**Share of In replaced by Al as a control parameter for the Debye temperature of In6As5P (Pm)**

For In6As5P (Pm), the share of In replaced by Al is sought at which the Debye temperature comes to 253 K, with a tolerance of 7 K. Each run is a PET-MAD-S 1.6 calculation in UPET. Calculations are available only at 16.7, 66.7, 83.3 and 100 %.

A first calculation at 100 % yields 401 K. A value that is too high at the extreme setting of the range leaves only one direction open. The search continued with 66.7 % and obtained 328 K. A straight line through the previous two results crosses the target at about 32 %. Taking the nearest available setting, 16.7 %, yields 256 K. The value falls within the tolerance, which ends the search after three runs.